### Finding a target band gap among crystals that contain germanium

Using G0W0@PBE in VASP, I calculate the band gap of 12 crystals that contain germanium one by one until one comes to 4.9 eV, within 0.2 eV. The crystal structures come from an earlier relaxation with r2SCAN.

I list the known mean atomic mass for each candidate here.

```
candidate	structure	mean atomic mass (u)
TiGe	zinc blende	60.25
SiGeO4	P2_1	27.45
GeSnO4	C2	42.56
Hf2NiPtGe2	P-4m2	126.00
Si2GeSnO8	C2	31.29
SiGe	I2_12_12_1	50.36
GeC	P3m1	42.32
TiGe3O8	P2/m	32.81
GeCO4	F-43m	24.77
Ge3SnO8	C2/m	38.72
ZrSi2GeO8	C2/m	29.00
SiGe2	P3m1	57.78
```

In earlier results for crystals that contain germanium, the mean atomic mass and the band gap mostly move in opposite directions: a higher mean atomic mass usually means a smaller band gap. I let this guide the search. I start with Ge3SnO8. The calculation gives 3.1 eV. Since the value is too low, I move to SiGeO4, whose mean atomic mass is lower at 27.45 u. The result is 7.7 eV. The last two results, joined by a straight line, point to a mean atomic mass of about 34.31 u. I pick TiGe3O8, the nearest remaining candidate with 32.81 u, which gives 3.2 eV. Too low. The next candidate should have a lower mean atomic mass, so I pick ZrSi2GeO8 (29.00 u), which gives 5.0 eV. So this crystal is the one I wanted, and I stop here.